Goal: a minimum direct gap of 1.438 eV for CsLaSn2O6 (P4/mmm), within 0.007 eV, by adjusting the strain along [001] under uniaxial stress. Calculations: PBEsol, VASP. Runs are possible at -1.5, -1, -0.5 and 0 % and at no other settings.

I started at 0 %, which gives 1.392 eV.

Since the starting setting was already an extreme one and the result was too low, I could only move in one direction. The next run, with -0.5 %, gives 1.440 eV. This lies within the tolerance, which ends the search after two runs.